Candidates from crystals of 5 elements with a required minimum direct gap

We look for a crystal among 13 crystals of 5 elements whose minimum direct gap is 2.1 eV, to within 0.1 eV. Each candidate is calculated in turn with r2SCAN, using VASP. To guide the choice, the table below gives the known mean atomic mass of every candidate.

```
candidate,mean atomic mass (u)
Hf4Ti2SiGeO16 (P-4m2),48.60
BaSrHfTiO6 (Pmmm),54.73
CsNaPdI2Br4 (I-4m2),92.86
Lu2Sc2Ga2InN7 (Imm2),56.58
NaLiHf4Bi2O12 (Pm),67.69
ZrHfSiGeO8 (P-1),41.54
CdAgAuSiSe4 (I-4),95.15
BaSrHfSnO6 (P4/mmm),61.81
Al8Ga2Sb5AsP4 (C2),58.15
ZnCd3PbTe4Se (C222),119.92
Na2InH4ClO4 (P4/nmm),22.02
ScTaSiGeO8 (I-4m2),37.88
BaSrTiPbO6 (Pmm2),57.60
```

For crystals of 5 elements, previous results indicate that the minimum direct gap is mostly smaller where the mean atomic mass is higher. This trend is used to choose candidates.

We start with Al8Ga2Sb5AsP4, which gives 1.1 eV. This is too low, so a crystal with a lower mean atomic mass is next: ZrHfSiGeO8, whose mean atomic mass is 41.54 u. It gives 2.1 eV. This crystal is the one sought, and the search ends with two runs in total.